### Locating a prescribed electron affinity among films that contain oxygen

This section reports on a search among 10 films that contain oxygen for one with an electron affinity of 6.4 eV, with a tolerance of 0.2 eV. Each candidate is calculated in turn with BLYP in SIESTA. Prior to these calculations, the crystal structures had been relaxed with PBEsol. Earlier calculations give the following values of the band gap for the candidates.

| candidate | crystal structure | film | band gap (eV) |
|---|---|---|---|
| YAlO3(11-20) | – | 8 Å, O at the surface | 4.17 |
| Y3Al3Se2O7(11-20) | – | 8 Å, Se at the surface | 2.65 |
| NbCoO4(100) | C2/m | 5.8 Å | 0.24 |
| Ag2O(111) | Pn-3m | 10.9 Å | 0.48 |
| GeSnO4(010) | Cmmm | 9.8 Å | 0.84 |
| ZrHfO4(010) | Pmmn | 7.1 Å | 3.48 |
| TiO2(001) | I4_1/amd | 7.2 Å | 1.56 |
| YTaO4(010) | P2/c | 5.4 Å | 4.69 |
| Ga2O3(0001) | R-3c | 4.5 Å | 2.41 |
| LuYO3(11-20) | P3m1 | 3.6 Å | 3.06 |

Among films that contain oxygen, earlier results indicate that a larger band gap mostly goes with a smaller electron affinity. The selection of candidates is guided accordingly. The first candidate is YAlO3(11-20), whose electron affinity comes out as 2.0 eV. The result lies below the target. Accordingly, NbCoO4(100) was selected, whose band gap of 0.24 eV is smaller. Its calculation yielded 6.5 eV. This crystal is therefore the one sought, and the search is concluded after two runs.